Calculations in GPAW with PBEsol+SOC are used here. They should find the strain along [001] under uniaxial stress at which Al3GaAs2P2 (Pm) reaches a minimum direct gap of 1.052 eV, within 0.005 eV. All structures come from an earlier relaxation with PBEsol. Only a limited set of settings is available. It consists of 0, +0.8, +1.6 and +2.4 %.

We start at 0 %. The result is 1.148 eV. Because the first run sat at the end of the range and came out too high, only one side can be searched. +1.6 % is tried next. It yields 1.092 eV.

The linear estimate from the last two runs is +2.74 %. Nearest to that is +2.4 %, which gives 1.054 eV. That is close enough to 1.052 eV. The search stops after three runs.

For reference, every run is listed below in sequence.

| strain (%) | minimum direct gap (eV) |
|---|---|
| 0 | 1.148 |
| 1.6 | 1.092 |
| 2.4 | 1.054 |